**Finding a crystal among crystals of space group P4/mmm that contain iodine that has the wanted volume per atom**

Which of these 13 crystals of space group P4/mmm that contain iodine has a volume per atom of 50.871 Å³, within 1.000 Å³? The volume per atom is calculated with MACE-MPA-0 in MACE 0.3.16, one candidate at a time.

Here is the mean atomic mass of every candidate, known beforehand:

```
candidate   mean atomic mass (u)
KTlPb2I6                   141.9
Cs2AuPI6                   125.5
Cs2SnPbI6                  135.3
CaLi4Se2I2                  53.3
CsTlIBr2                   124.8
NaLaBiI                    124.4
CsSnI2Br                   117.1
CsTlI2Br                   134.2
Li2IBr                      55.2
Ag6IClO2                    84.2
Li6Se2ICl                   36.2
Cs2IBr                     118.2
Rb6IClO2                    70.7
```

The choice is guided by earlier results for crystals of space group P4/mmm that contain iodine, where the volume per atom is mostly larger when the mean atomic mass is higher.

First up is CsTlIBr2. Its volume per atom comes out at 44.171 Å³. Too low. We move to a higher mean atomic mass and try KTlPb2I6 (141.9 u), which gives 50.935 Å³. This is the crystal the search was after, found after two runs.